# Choosing among crystals of two elements to match a set maximum zone-centre phonon frequency without LO shift

We want to find, among 11 crystals of two elements, one with a maximum zone-centre phonon frequency without LO shift of 121.21 cm⁻¹, give or take 10.00 cm⁻¹. Candidates are calculated one after another with PBE+SOC in SIESTA.

Earlier calculations give the following mean nearest-neighbour distances for the candidates.

| candidate | mean nearest-neighbour distance (Å) |
|---|---|
| KF (rock salt) | 2.71 |
| SrO (rock salt) | 2.60 |
| MgAg (CsCl type) | 2.90 |
| AgCl (rock salt) | 2.82 |
| InAs (zinc blende) | 2.69 |
| NaBr (rock salt) | 3.02 |
| AlAs (zinc blende) | 2.49 |
| CdO (wurtzite) | 2.22 |
| CsF (rock salt) | 3.03 |
| In2O (Pn-3m) | 2.24 |
| Li2O (Pn-3m) | 1.83 |

Previous results for crystals of two elements point to a trend: a larger mean nearest-neighbour distance mostly comes with a lower maximum zone-centre phonon frequency without LO shift. The search follows this trend.

A first calculation, for In2O, yields a maximum zone-centre phonon frequency without LO shift of 264.24 cm⁻¹. Since the value is too high, a crystal with a larger mean nearest-neighbour distance comes next. That is AlAs, at 2.49 Å, and it yields 352.35 cm⁻¹. The result for AlAs has moved away from the target, against the rule of thumb, so the mean nearest-neighbour distance is clearly not all that counts. The search continues. Since the value is too high, a crystal with a larger mean nearest-neighbour distance comes next. That is NaBr, at 3.02 Å, and it yields 138.51 cm⁻¹. This is above the target, so we move to a crystal with a larger mean nearest-neighbour distance, namely CsF (3.03 Å), which gives 118.74 cm⁻¹. That matches the target of 121.21 cm⁻¹, and the search stops after four runs.